## Search over pressure for a target lattice parameter c of Ga4GeO8 (C2/m)

At which pressure does the lattice parameter c of Ga4GeO8 (C2/m) come to 9.573 Å, within 0.005 Å? I used BLYP calculations in SIESTA to find out. I can only run the calculation at the following settings: 0, 3, 6 and 12 GPa.

My first run was at 0 GPa, and the result is 9.673 Å.

So far the value is too high. Since pressure usually shortens the lattice parameters, I moved to 3 GPa, which gives 9.630 Å.

The linear estimate from the last two runs is about 7.0 GPa. I used 6 GPa, the nearest setting available, and it gives 9.594 Å.

The last step went the right way but not far enough, so I ran 12 GPa, further on. It gives 9.571 Å.

The result meets the target of 9.573 Å within the tolerance, so the search ends after four runs.